Which of 13 crystals that contain silicon has an effective hole mass of 0.352 mₑ, within 0.080 mₑ? To find out, the effective hole mass is calculated with PBEsol in VASP, one candidate at a time.

The following table lists the band gap of the candidates, known from earlier calculations.

```
candidate      structure  band gap (eV)
BaSr2Al3Si3H3         R3           0.50
SiSn3O8              R-3           1.28
Mg3SiGe2N6          P31c           0.53
Si13Ge                Cm           0.45
HfTi3Ni4Si4        P-43m           0.74
Zr3SiO8             P2/m           2.60
CaSiAs2            I-42d           0.66
Na4Zn4SiSe2C        I4mm           0.87
SiTe2              I-42d           0.71
ZnBeSi2As4         I-42m           0.41
KAgSiO3             C2/c           1.58
TiSi3O8             Cmmm           1.71
Sr2SiO4           I4/mmm           4.10
```

Among crystals that contain silicon, a larger band gap has mostly gone with a larger effective hole mass in earlier results, and the search uses this to pick candidates.

The search starts with Si13Ge, whose effective hole mass turns out to be 0.209 mₑ. The value is below the target, so the next choice is SiTe2, with a larger band gap of 0.71 eV, and it gives 0.342 mₑ. That matches the target of 0.352 mₑ within the tolerance, so the search ends with this crystal.